Biaxial strain in the (111) plane and the band gap of ZnTe (zinc blende)

The task is to find the biaxial strain in the (111) plane at which ZnTe (zinc blende) has a band gap of 1.275 eV, within 0.003 eV. The runs use PBEsol in Quantum ESPRESSO 7.5. Runs can be made only at -0.5, 0, +0.5 and +1 %. Settings in between cannot be run.

Start at 0 %. Result: 1.267 eV. This is too low. One run does not show the direction. A second run at +0.5 % gives 1.199 eV. The value moved away from the target. A run on the other side, at -0.5 %, gives 1.275 eV. The tolerance is met. The search stops here.